## Screening crystals that contain gallium for a target band gap

This entry searches 11 crystals that contain gallium for a band gap of 2.73 eV within 0.20 eV, calculating one candidate at a time by TASK in VASP. Before these calculations I relaxed the crystal structures with a different method, r2SCAN. Known beforehand is the mean atomic mass of each candidate. It is listed here.

| candidate | structure | mean atomic mass (u) |
|---|---|---|
| GaN | wurtzite | 42 |
| AlGa3Sb3P | Pmm2 | 79 |
| AlGa5As2P4 | P3m1 | 54 |
| GaP | WC type | 50 |
| InGaZnO4 | R3m | 45 |
| GaIn5BiP5 | Pmm2 | 84 |
| AlGa4N5 | I-4m2 | 38 |
| ScZnGaO4 | R3m | 35 |
| LaGaO3 | R-3c | 51 |
| Sc4GaPt3 | R-3m | 104 |
| GaN | P4_2/mnm | 42 |

The choice is guided by a trend seen earlier for crystals that contain gallium. Where the mean atomic mass is higher, the band gap is mostly smaller.

A first calculation, for ScZnGaO4, gives a band gap of 3.87 eV. That is too high, so I turn to a crystal with a higher mean atomic mass: GaP, whose mean atomic mass is 50 u. It gives 0.00 eV. From the last two results, a straight line points to a mean atomic mass of about 39 u. I take AlGa4N5, whose mean atomic mass of 38 u is the closest remaining, and get 3.24 eV. Since the result lies above the target, I choose a candidate with a higher mean atomic mass. It is InGaZnO4 (45 u), and the result is 2.69 eV. This crystal fits 2.73 eV, and it ends the search after four runs.